### Search among crystals of space group I-4m2 that contain sulfur for a set volume per atom

There are 10 crystals of space group I-4m2 that contain sulfur. We need one with a volume per atom of 24.01 Å³ within 0.40 Å³. Each candidate is run separately with PET-OMAD-S in UPET. For every candidate, the mean atomic mass is known in advance. It is given below.

```json
[
  {"candidate": "Zn2HgSe2S", "mean atomic mass (u)": 86.89},
  {"candidate": "GeBiSbS4", "mean atomic mass (u)": 75.94},
  {"candidate": "GeBi2S4", "mean atomic mass (u)": 88.40},
  {"candidate": "Cd3Te2S", "mean atomic mass (u)": 104.08},
  {"candidate": "GeSb2S4", "mean atomic mass (u)": 63.48},
  {"candidate": "Zn3Te2S", "mean atomic mass (u)": 80.57},
  {"candidate": "MgZn2S3", "mean atomic mass (u)": 41.87},
  {"candidate": "ScGeSbS4", "mean atomic mass (u)": 52.51},
  {"candidate": "Hg3Te2S", "mean atomic mass (u)": 148.17},
  {"candidate": "GeAs2Te2S2", "mean atomic mass (u)": 77.40}
]
```

Guide for the choice: among crystals of space group I-4m2 that contain sulfur, a higher mean atomic mass has mostly come with a larger volume per atom in earlier results. The first run is on Hg3Te2S. It gives 31.34 Å³. Too high. Next is a crystal with a lower mean atomic mass: GeBi2S4, at 88.40 u. It gives 23.82 Å³. This crystal fits the target 24.01 Å³. The search ends here, after two runs.